Target: a mean nearest-neighbour distance of 2.4084 Å for ReWS4 (P-6m2), within 0.0005 Å. Parameter: pressure. Method: rev-vdW-DF2 in VASP 6.6.1. Calculations are available only at the following settings: 0, 1.5, 3 and 4.5 GPa.

Run 1 at 0 GPa gives 2.4109 Å. The current result is too high. Since pressure usually brings the atoms closer together, the next run uses 3 GPa, on the side this indicates. It gives 2.4047 Å. A linear estimate from the last two points puts the target near 1.2 GPa. The run at 1.5 GPa, the closest available setting, gives 2.4083 Å. The result is within the tolerance, so no further runs are needed. Total: three runs.

The runs described above are listed below in the order in which they were performed.

| pressure (GPa) | mean nearest-neighbour distance (Å) |
|---|---|
| 0 | 2.4109 |
| 3 | 2.4047 |
| 1.5 | 2.4083 |